Crystals that contain tin: search for a set band gap

This search looked for a crystal among 13 crystals that contain tin whose band gap came to 4.882 eV within 0.100 eV, calculating each candidate in turn with r2SCAN+rVV10 in VASP 6.6.1. The geometries used here came from an earlier relaxation with PBEsol. For all candidates, the mean atomic mass had been known in advance:

| candidate | mean atomic mass (u) |
|---|---|
| SiGe2SnO8 (C2/m) | 35.00 |
| Li8SnO6 (R-3) | 18.01 |
| HfSnO4 (P2_1/m) | 60.20 |
| Ca2Sn3Pb3 (P-4m2) | 132.24 |
| Co4GeSn (P-6m2) | 71.18 |
| BaSnO3 (cubic perovskite) | 60.81 |
| CsKSnN2 (P-4m2) | 63.75 |
| HfSnTe4 (I-4) | 134.60 |
| SnPbTeS (R3m) | 121.39 |
| SnSiO4 (P2_12_12) | 35.13 |
| Cd3Ag3Sn2 (Pmm2) | 112.28 |
| SnO2 (P3_121) | 50.24 |
| Sn3Se2S (I4/mmm) | 91.02 |

Since earlier results for crystals that contain tin had mostly paired a higher mean atomic mass with a smaller band gap, this relation was used to pick the next candidate. The search started with SnO2, for which the result was 2.233 eV. A result that low called for a lower mean atomic mass. The next candidate, Li8SnO6, with a mean atomic mass of 18.01 u, gave 4.829 eV. This was the crystal that had been looked for, and the search ended.